Here the question is which of 9 lead-doped crystals gives a substitution energy of 5.15 eV. A deviation of 0.30 eV is allowed. The substitution energy is calculated candidate by candidate, using r2SCAN in VASP 6.6.1.

The distance to the site's neighbours of every candidate is known from earlier calculations. Here they are.

| candidate | crystal structure | defect | mean distance to neighbours (Å) |
|---|---|---|---|
| Hf2Ta2NbC5 | R3m | Pb-doped, cell of 30 atoms | 2.3873 |
| Nb3In | Pm-3n | Pb-doped, cell of 32 atoms | 2.9884 |
| Al3Ga3PN5 | P3m1 | Pb-doped, cell of 36 atoms | 2.4490 |
| PdIrGe | P4/nmm | Pb-doped, cell of 24 atoms | 2.6955 |
| Al4GaSb2As3 | Imm2 | Pb-doped, cell of 30 atoms | 2.8295 |
| CdAs2 | I4_122 | Pb-doped, cell of 24 atoms | 2.8990 |
| InF3 | R-3c | Pb-doped, cell of 32 atoms | 2.2313 |
| Al2O3 | R3m | Pb-doped, cell of 35 atoms | 2.2873 |
| Ag2SiTe3 | Cmc2_1 | Pb-doped, cell of 36 atoms | 3.1587 |

For lead-doped crystals, earlier results link two properties. When the distance to the site's neighbours is larger, the substitution energy is mostly lower. The search follows this trend.

First comes Pb-doped Ag2SiTe3. Its result is 0.51 eV.

This lies below the target. A smaller distance to the site's neighbours should help. Pb-doped PdIrGe is taken next, with a distance to the site's neighbours of 2.6955 Å. The result is 1.57 eV.

The value falls short. So the search moves to a smaller distance to the site's neighbours. Next is Pb-doped Al2O3, with 2.2873 Å. It yields 7.00 eV.

Use a straight line through the two latest results. It suggests a distance to the site's neighbours of about 2.4264 Å. The nearest candidate left is Pb-doped Al3Ga3PN5, at 2.4490 Å. It gives 5.22 eV.

This crystal meets the target of 5.15 eV. The search is complete.